### Screening crystals that contain sulfur for a given density

Which of 9 crystals that contain sulfur has a density of 8.16 g/cm³, within 0.10 g/cm³? We answer this by calculating the density of one candidate after another with PBEsol in VASP. For each candidate, the mean atomic mass is available in advance, as listed below.

```
candidate,structure,mean atomic mass (u)
Cd4TeSe2S,Pmm2,95.91
Cd4TeSe2S,Pmmm,95.91
AlCuSeS,Pmm2,50.39
ScPb3S4,Pm-3m,99.35
Li2CdSnS4,I-42m,46.66
Pb5S4O,I4/mmm,118.02
ZnCd3Se2S2,R3m,78.08
KMoSO,R3m,45.78
Sr2SeSO2,Cc,53.04
```

For crystals that contain sulfur, earlier results indicate that the density is mostly higher where the mean atomic mass is higher. This trend guides the search. Sr2SeSO2 is calculated first and gives a density of 4.21 g/cm³. The value is too low. We therefore turn to Pb5S4O, whose mean atomic mass is higher at 118.02 u, and obtain 8.15 g/cm³. It is the crystal that was looked for, and the search ends here.